Picking one of the crystals of space group P-6m2 by its mean nearest-neighbour distance

The target is a mean nearest-neighbour distance of 2.54 Å, with a tolerance of 0.04 Å. There are 15 crystals of space group P-6m2 to choose from. We calculate them one at a time, with r2SCAN+rVV10 in the unnamed code.

Here are the candidates with their mean atomic mass. These values are known in advance.

```
candidate  mean atomic mass (u)
HfGaAs2F                     83
InAu4                       181
MoSe2                        85
HfGaP2F                      66
ZrSnTe2S2                    88
Ni4SiGe                      56
YPbAsI2                     125
ZnSnN2                       53
CdSiN2                       42
HfGaN2F                      59
BN                           12
ScPbAsI2                    116
WSeS                         98
VBiSe4                       96
CuRu5                        95
```

Earlier results for crystals of space group P-6m2 show a trend. Those with a higher mean atomic mass mostly have a larger mean nearest-neighbour distance. We use this to guide our choice.

Our first choice is VBiSe4. For it we obtain 2.71 Å.

The result is above what we want. We turn to HfGaAs2F, which has a lower mean atomic mass of 83 u. Its calculation gives 2.39 Å.

By a straight line through the last two points, the target lies near 89 u in mean atomic mass. ZrSnTe2S2 (88 u) is nearest and gives 2.78 Å.

This result is too high. So we pick a crystal with a lower mean atomic mass. We choose MoSe2, whose mean atomic mass is 85 u. It gives 2.53 Å.

The result for MoSe2 is 2.53 Å. That lies within the tolerance. The search ends here.